This section follows a search for the pressure that brings the volume per atom of Ni2AsBr (P-6m2) to 13.92 Å³, with a tolerance of 0.08 Å³, based on WC runs in SIESTA 5.4.2. Runs are available at 0, 5, 10 and 15 GPa and at no other settings, which means the setting in question can only be one of these.

Starting at 0 GPa, the calculation gives 15.49 Å³. It is known that pressure lowers the volume per atom. With the current value too high, this pointed the search toward 10 GPa, and the run there gave 14.40 Å³. A straight line through the last two runs reaches the target at about 14.4 GPa, so the nearest available setting, 15 GPa, is taken next and gives 13.97 Å³. Since the value is within the tolerance, the search ends at this run, having used three runs in total.